Among 13 crystals of four elements, I looked for one with a maximum zone-centre phonon frequency without LO shift of 232.88 cm⁻¹, give or take 20.00 cm⁻¹. Each candidate was calculated separately with PBE in VASP. These are the bulk modulus values from earlier calculations, one per candidate:

```
candidate,bulk modulus (GPa)
TiAl5CoMo (P4/mmm),135.1
Mg2Zn3CdO6 (P3m1),152.9
AlGaInP3 (Imm2),72.2
RbKZn2F6 (Fm-3m),69.9
Al2BP2N (P3m1),108.9
Al3In2SbAs4 (R3m),54.8
GaIn2Sb2P (Imm2),44.4
Be2HgTe2S (P3m1),49.9
AlGaIn2As4 (Pmm2),54.5
Ti3Pt3SiGe2 (I-4m2),155.8
TaPb2BiO6 (R-3),104.1
ZnSnAsP (Pmm2),59.0
Hg4TeSeS2 (P3m1),42.2
```

Among crystals of four elements, the earlier data show bulk modulus and maximum zone-centre phonon frequency without LO shift mostly rising together: a higher bulk modulus usually means a higher maximum zone-centre phonon frequency without LO shift. The choice of candidates follows that.

1. I started with TaPb2BiO6, which gives 721.24 cm⁻¹.
2. Too high. Moving to a lower bulk modulus, the next candidate is Hg4TeSeS2 (42.2 GPa), which gives 245.84 cm⁻¹.

This one meets the target of 232.88 cm⁻¹, so the search ends here after two runs.